I want to find which of 10 crystals of space group P-3m1 has a band gap of 7.15 eV, within 0.20 eV. I calculate the band gap one candidate at a time with HSE06@PBE in GPAW. The geometries come from an earlier relaxation with PBE.

I already have the mean atomic mass for all candidates, as follows.

```
candidate   mean atomic mass (u)
CsLiI2                     98.41
Ba3Zr2HfO9                 61.13
LuYO3                      62.37
SrMg2Bi2                  110.84
Tl2SnF6                    71.27
K2SnF6                     34.54
Na5LiF6                    19.66
Na2AlGaO4                  25.84
Ba2MgF6                    45.88
MgCd2Br6                   80.95
```

In earlier results for crystals of space group P-3m1, the mean atomic mass and the band gap mostly move in opposite directions, with a higher mean atomic mass usually meaning a smaller band gap. This guides my choice.

I start with LuYO3, which gives 5.92 eV.

That is too low, so I take a crystal with a lower mean atomic mass: Ba2MgF6, with 45.88 u. It gives 7.16 eV.

This crystal meets the target within the tolerance, and I stopped after two runs.